## Finding the pressure that gives BaZr2PbO6 (Amm2) a target lattice parameter a

We search for the pressure that sets the lattice parameter a of BaZr2PbO6 (Amm2) to 8.307 Å within 0.010 Å. Each run uses PBEsol in CP2K. Calculations are available only at 0, 3, 6, 9 and 12 GPa.

Our first run uses 0 GPa and returns 8.364 Å. The current result is too high. It is known that pressure usually shortens the lattice parameters. This points to 6 GPa, which yields 8.262 Å.

We draw a straight line through the last two results. It reaches the target at about 3.4 GPa. At 3 GPa, the nearest option, we obtain 8.310 Å. It matches 8.307 Å within the tolerance. The search ends after three runs.